This study identifies, by calculation, the biaxial strain in the (0001) plane required for the basal-plane product of resistivity and mean free path of Hf (hcp) to equal 15.0 ×10⁻¹⁶ Ω m² within 0.1 ×10⁻¹⁶ Ω m². All runs use PBEsol as implemented in the unnamed code. No settings other than -2, -1, 0, +1 and +2 % were included in the calculations.

A first run is performed at −2 % and gives 16.0 ×10⁻¹⁶ Ω m². With the extreme setting yielding an excessive value in the first run, the remaining candidates all lie on a single side. The subsequent calculation at −1 % returns 15.6 ×10⁻¹⁶ Ω m². The direction of the last step was correct but its size too small. Continuing to 0 % gives 15.0 ×10⁻¹⁶ Ω m². The result agrees with 15.0 ×10⁻¹⁶ Ω m² to within the tolerance, so the search ends here, after three runs in total.